Band gap across crystals of space group C2/m: progress toward a match

We set out to find which of 15 crystals of space group C2/m has a band gap of 1.1 eV, within 0.1 eV, calculating the band gap with r2SCAN+rVV10 in the unnamed code for one candidate at a time.

Previous calculations provide the mean nearest-neighbour distance for all candidates, which are summarised in the table that follows.

```
candidate   mean nearest-neighbour distance (Å)
Zn6Se5S                                  2.5793
ZrPtS4                                   2.4469
Ti3Pb2O8                                 1.9963
Al5Ag                                    2.8196
Sb4Te3S3                                 2.7586
Co3NiSi8                                 2.2909
NbAlO4                                   1.8556
Sc4InN5                                  2.2217
Co2As2O7                                 1.7559
HfPtS4                                   2.4395
Li2Nb4O11                                1.8359
SiGePb                                   2.4922
TiPtS4                                   2.4062
BiI                                      3.0798
ScAl3Ga2N6                               2.0310
```

Within crystals of space group C2/m, earlier results show the mean nearest-neighbour distance and the band gap moving in opposite directions for the most part, with a larger mean nearest-neighbour distance mostly meaning a smaller band gap, and this informed the order of the search.

1. For HfPtS4, the first candidate, the band gap turned out to be 0.8 eV.
2. As that fell short of the target, TiPtS4 followed, a crystal with a smaller mean nearest-neighbour distance (2.4062 Å), and it gave 0.4 eV.
3. The calculation for TiPtS4 did not follow the rule of thumb and led away from the target, so the mean nearest-neighbour distance cannot be the whole story. We pressed on with the remaining candidates. With the value below the target, we moved to Sc4InN5, whose mean nearest-neighbour distance of 2.2217 Å is smaller, and found 1.1 eV.

With this result the sought crystal had been found, and no further candidates were examined.